**MgSiSbN (P3m1): the strain along [0001] under uniaxial stress needed for a target minimum direct gap**

Target: a minimum direct gap of 1.402 eV, within 0.020 eV, for MgSiSbN (P3m1). Setting varied: strain along [0001] under uniaxial stress. Method: TASK in GPAW 26.7.0. The crystal structures were relaxed beforehand with PBEsol. No setting other than -2, 0, +1 and +2 % can be run.

At -2 %, the first run yields 1.530 eV.
An extreme setting was tried first and returned a value above the target. The search continues on the one side left, with 0 %, which gives 1.391 eV.
This is within the tolerance, so the search ends.